The aim is to find the biaxial strain in the (001) plane at which Mg2As2O7 (C2/m) has a band gap of 3.096 eV, within 0.009 eV. The band gap is calculated with PBE in VASP. The settings at which a run can be performed are -2, -1, 0, +1 and +2 %, and no intermediate values are available.

A first calculation at 0 % gives 3.048 eV. The value is too low. With a single run the direction is unknown, so a second run follows at -1 %, giving 3.093 eV. This is within the tolerance of the target, and the search stops after two runs.